Which of the crystals that contain aluminium has the wanted maximum zone-centre phonon frequency without LO shift

The aim was to find, among 13 crystals that contain aluminium, one whose maximum zone-centre phonon frequency without LO shift is 731.3 cm⁻¹ to within 20.0 cm⁻¹, calculating candidates one after another with PBEsol in VASP 6.6.1.

Earlier calculations give the mean nearest-neighbour distance of each candidate, listed below.

| candidate | structure | mean nearest-neighbour distance (Å) |
|---|---|---|
| Zr3Al3Cu2Pd | P-62m | 2.5995 |
| AlGa2In2Sb5 | I-4m2 | 2.6981 |
| Al4GaSb2P3 | R3m | 2.4382 |
| Al2B2PN3 | Pm | 1.6882 |
| AlGaIn4P6 | P3m1 | 2.4502 |
| AlPt | CsCl type | 2.6502 |
| AlWCN | P3m1 | 1.9560 |
| Al2CoAg | P4/mmm | 2.5400 |
| AlSiP | R3m | 2.3344 |
| Al3Cu2Ag | P2/m | 2.6102 |
| AlCoCuRh | F-43m | 2.5034 |
| La2AlGaO6 | R-3 | 2.0142 |
| AlGa2InSb4 | Amm2 | 2.6739 |

Earlier results for crystals that contain aluminium show that those with a larger mean nearest-neighbour distance mostly have a lower maximum zone-centre phonon frequency without LO shift, which guides the choice among these candidates.

We started with Zr3Al3Cu2Pd, which gives 348.3 cm⁻¹. The value is below the target, and the next candidate therefore has a smaller mean nearest-neighbour distance. For AlWCN, with 1.9560 Å, the result is 761.3 cm⁻¹. The last two results, taken on a straight line, call for a mean nearest-neighbour distance near 2.0027 Å, and the best match remaining, La2AlGaO6 with 2.0142 Å, gives 729.2 cm⁻¹. This is within the tolerance, so the crystal sought has been found after three runs.